## Searching crystals that contain nickel for a target maximum lasting d-shell moment

This section searches 14 crystals that contain nickel for a maximum lasting d-shell moment of 1.655 μB within 0.080 μB. Each candidate is calculated in turn with PBEsol+DMFT in w2dynamics 1.1.5 on the bands of Quantum ESPRESSO 7.5. The calculations start from crystal structures relaxed with r2SCAN. The DMFT results are for the paramagnetic state at 600 K.

For each candidate, the maximum instantaneous d-shell moment is already known from earlier calculations:

| candidate | structure | max. instantaneous moment of a d shell (μB) |
|---|---|---|
| CoNi3Cu4 | R3m | 1.6 |
| HfAlNi2 | Heusler | 1.0 |
| MnNi3 | I4/mmm | 3.6 |
| SrNiBr6 | R-3m | 1.1 |
| Al2Ni | I4_1/amd | 0.9 |
| Fe7Ni2 | P-31m | 2.5 |
| LaNiBi | half-Heusler | 1.0 |
| Fe7Ni | Fm-3m | 2.4 |
| TiAl3Ni2 | P-3m1 | 1.7 |
| Sc3Al3Ga2Ni | P-62m | 1.0 |
| NiAuO2 | R-3m | 1.8 |
| CoNiO2 | R-3m | 1.1 |
| CoNiPd2Si4 | Pm | 1.3 |
| Mg4NiO5 | C2/m | 1.9 |

For crystals that contain nickel, earlier results link a larger maximum instantaneous d-shell moment to a mostly larger maximum lasting d-shell moment, and the search relies on this link.

We calculate SrNiBr6 first and obtain 0.047 μB.

This is too low, so we turn to a crystal with a larger maximum instantaneous d-shell moment: Fe7Ni, with 2.4 μB, which gives 1.785 μB.

This is too high, so we turn to a crystal with a smaller maximum instantaneous d-shell moment: NiAuO2, with 1.8 μB, which gives 1.610 μB.

This crystal is the one the search looks for, so it ends here.